Among 9 crystals that contain sulfur, we look for a band gap of 1.070 eV with a tolerance of 0.030 eV. The band gap of each candidate is calculated with HSEsol in VASP, one at a time. Before these calculations, the structures had been relaxed with HSE06+D3, which is a different method.

We already know the mean atomic mass of each candidate. These values are listed here.

```
candidate	structure	mean atomic mass (u)
Zr2Se3S	P-3m1	75.2
MoS2	P6_3/mmc	53.4
Zr2SeS3	P-3m1	59.6
ZrS2	CdI2 type	51.8
CSO	R3m	20.0
ZrSeS	P2/m	67.4
Mo4Se7S	R3m	80.7
SbS2	C2/m	62.0
W2TeSe2S	P3m1	114.2
```

To decide which candidate to try, we use what is known about crystals that contain sulfur. Earlier results show that those with a higher mean atomic mass mostly have a smaller band gap. We start with CSO, which gives 6.130 eV. Too high. Following the rule of thumb, we pick W2TeSe2S, with a higher mean atomic mass of 114.2 u. The result is 1.099 eV. This crystal meets the target of 1.070 eV within the tolerance. The search ends here, after two runs.